This page records a search among 11 sheets that contain bromine for an ionisation energy of 7.29 eV (tolerance 0.05 eV). Calculations were done one by one with rVV10 in the unnamed code. The table below gives the band gap of each candidate, taken from earlier calculations.

| candidate | form | band gap (eV) |
|---|---|---|
| InBiI2Br4 | 2 layers | 1.963 |
| BiBrO | 3 layers | 2.076 |
| GeSnI2Br2 | single layer | 1.641 |
| MnNiBr2Cl2 | single layer | 0.250 |
| Ge2BrN | 2 layers | 1.049 |
| GePbI2Br2 | 2 layers | 1.952 |
| PbBr2 | 3 layers | 2.413 |
| NbBr2O | single layer | 0.848 |
| NiBr2 | single layer | 0.817 |
| MoTe4Br | 2 layers | 0.857 |
| CrSBr | single layer | 0.605 |

Earlier results for sheets that contain bromine show that those with a larger band gap mostly have a higher ionisation energy. I used this to guide the choice.

The first candidate is NiBr2, and its ionisation energy comes out as 6.15 eV. That is too low, so next is a crystal with a larger band gap: BiBrO, with 2.076 eV. It gives 7.28 eV. That matches the target of 7.29 eV within the tolerance, so this crystal is the one, found after two runs.